Goal for Si3GeSn2C4 (R3m): find the pressure that gives a lattice parameter c of 48.9358 Å, to within 0.0800 Å. Runs are done in VASP at the rev-vdW-DF2 level. Calculations are limited to 0, 1.5, 3, 4.5 and 6 GPa.

Starting at 0 GPa, the calculation gives 50.6113 Å. So far the value is too high. Known from physics: pressure usually shortens the lattice parameters. Next run uses 3 GPa and gives 49.7581 Å. A straight line through the last two runs reaches the target at about 5.9 GPa. The nearest available setting is 6 GPa, which gives 48.9324 Å. That is within the tolerance of the target, so the search stops here.